# A survey of crystals with the cubic perovskite structure for a prescribed minimum direct gap

To find a crystal with a minimum direct gap of 0.9 eV, within 0.1 eV, among 12 crystals with the cubic perovskite structure, the candidates are calculated successively with PBE in the unnamed plane-wave code. The following table lists the candidates together with their known mean atomic mass.

```json
[
  {"candidate": "KNbO3", "mean atomic mass (u)": 36},
  {"candidate": "KTaO3", "mean atomic mass (u)": 54},
  {"candidate": "KSrCl3", "mean atomic mass (u)": 47},
  {"candidate": "SrTiO3", "mean atomic mass (u)": 37},
  {"candidate": "BaSnO3", "mean atomic mass (u)": 61},
  {"candidate": "PbTiO3", "mean atomic mass (u)": 61},
  {"candidate": "LaAlO3", "mean atomic mass (u)": 43},
  {"candidate": "TlCdBr3", "mean atomic mass (u)": 111},
  {"candidate": "KZnF3", "mean atomic mass (u)": 32},
  {"candidate": "TlSnCl3", "mean atomic mass (u)": 86},
  {"candidate": "NaZnCl3", "mean atomic mass (u)": 39},
  {"candidate": "CaTiO3", "mean atomic mass (u)": 27}
]
```

For crystals with the cubic perovskite structure, earlier results suggest that a higher mean atomic mass usually accompanies a smaller minimum direct gap, and the candidates are chosen with this in mind.

The search begins with SrTiO3, whose minimum direct gap is calculated to be 2.2 eV. To lower the result, the search moves to a higher mean atomic mass, selecting BaSnO3 (61 u). The value obtained is 1.0 eV. The result matches the target of 0.9 eV, so this crystal is the one sought.